Screening zirconium-doped crystals that contain oxygen for a target change in volume per atom

To find a crystal among 12 zirconium-doped crystals that contain oxygen whose change in volume per atom equals -0.961 % within 0.100 %, we calculated the change in volume per atom candidate by candidate using PBE in VASP 6.6.1.

The candidates and their distance to the site's neighbours, taken from earlier calculations, are summarised in the following table.

```
candidate,crystal structure,defect,mean distance to neighbours (Å)
LuYO3,P3m1,"Zr-doped, cell of 30 atoms",2.26
In2CdO4,spinel,"Zr-doped, cell of 28 atoms",2.14
BaSrTi2O6,Imm2,"Zr-doped, cell of 40 atoms",2.09
LaYAl2O6,R32,"Zr-doped, cell of 40 atoms",2.20
HfTiPb2O6,Pmm2,"Zr-doped, cell of 40 atoms",2.12
LaLuY2O6,P3m1,"Zr-doped, cell of 30 atoms",2.17
LaVO4,I4_1/amd,"Zr-doped, cell of 36 atoms",1.96
GaInO3,R32,"Zr-doped, cell of 40 atoms",2.14
TiO,P-62m,"Zr-doped, cell of 36 atoms",2.18
Hf2SiGeO8,I-4,"Zr-doped, cell of 24 atoms",2.23
Li2TaNbO6,R-3,"Zr-doped, cell of 40 atoms",2.09
LiNbO3,R3c,"Zr-doped, cell of 40 atoms",2.05
```

The choice of candidates was guided by earlier results for zirconium-doped crystals that contain oxygen, in which a larger distance to the site's neighbours mostly goes together with a smaller change in volume per atom.

The search started with Zr-doped Li2TaNbO6, whose change in volume per atom comes out as 1.412 %. This is above the target, so we turned to a crystal with a larger distance to the site's neighbours, namely Zr-doped LuYO3 (2.26 Å), which gives -0.905 %. This crystal is therefore the one sought, and the search ended after two runs.